Films with (110) faces that contain phosphorus: selection by work function

Calculations with r2SCAN in the unnamed code, made for one candidate at a time, are used to identify which of 10 films with (110) faces that contain phosphorus has a work function of 3.812 eV, within 0.040 eV. Known from earlier calculations, the mean nearest-neighbour distance of the candidates is as follows.

```
candidate,crystal structure,film,mean nearest-neighbour distance (Å)
IrGeP(110),Pmn2_1,10.1 Å,2.33
In3AsP2(110),P4mm,11.3 Å,2.58
Ti10Ta5Bi3P2(110),–,"12 Å, P at the surface",2.77
Sr2SnBiP2(110),P4mm,6.3 Å,2.68
ScAl2GaP4(110),P4/mmm,5.2 Å,2.45
WP2(110),C2/m,8.7 Å,2.37
LaIrP(110),I4_1md,5.8 Å,2.51
Au2PbP2(110),Cmcm,12.7 Å,2.40
NbP(110),I4_1md,3.5 Å,2.46
CuP2(110),P2_1/c,7.1 Å,2.23
```

Earlier results for films with (110) faces that contain phosphorus show that those with a larger mean nearest-neighbour distance mostly have a smaller work function, and this guides the choice.

1. For the first candidate, ScAl2GaP4(110), the work function comes out as 4.763 eV.
2. Since the result exceeds the target, the next candidate is Sr2SnBiP2(110), with a larger mean nearest-neighbour distance of 2.68 Å. Its result is 3.816 eV.

This crystal is therefore the one sought, and the search ends.